This memo tracks a search: for FeRuBi2O6 (C2/m), what pressure brings the lattice parameter c to 7.965 Å within 0.006 Å? Each run uses MACE-MPA-0 in MACE. The settings available for runs are 0, 1.5, 3 and 4.5 GPa, and only those.

The first run, at 0 GPa, gives 7.981 Å. So far the result is too high. We know that pressure usually shortens the lattice parameters, so that points to 3 GPa as the next setting. It gives 7.925 Å.

From the last two runs, a linear estimate lands at about 0.9 GPa. The closest setting we can use is 1.5 GPa. Result: 7.952 Å. The search ends without a match. 0 GPa and 1.5 GPa are neighbouring settings whose results bracket 7.965 Å, yet both miss the tolerance. Best available: 1.5 GPa, with 7.952 Å. Interpolating linearly between them gives about 0.8 GPa.